Volume per atom screening across crystals of space group Im-3m

Which of these 12 crystals of space group Im-3m reaches a volume per atom of 13.679 Å³, to within 0.200 Å³? Candidates were calculated one by one, r2SCAN in the unnamed plane-wave code. Mean atomic mass is available for all candidates beforehand:

| candidate | mean atomic mass (u) |
|---|---|
| Li3W4O12 | 50 |
| Al3Ni4Ge | 49 |
| Mn3AlPt4 | 122 |
| Al4Ni3Ru | 48 |
| V7Cu | 53 |
| Ta3W5 | 183 |
| La4Mg3Zn | 87 |
| Au3W5 | 189 |
| InNi4Ge3 | 71 |
| V7Pt | 69 |
| NbAu7 | 184 |
| TiNi4Ge3 | 63 |

Among crystals of space group Im-3m, a higher mean atomic mass has mostly gone with a larger volume per atom in earlier results, so the search uses that. The calculated volume per atom of Li3W4O12, the first candidate, is 11.945 Å³. That is below target. Next is InNi4Ge3, with a higher mean atomic mass of 71 u. Result: 13.283 Å³. Too low, so next a crystal with a higher mean atomic mass: La4Mg3Zn (87 u), which gives 30.048 Å³. Nothing found. Going by the data collected and the rule the search follows, the window for mean atomic mass is 71 u to 87 u, and no remaining candidate sits inside it. The nearest value came from InNi4Ge3: 13.283 Å³.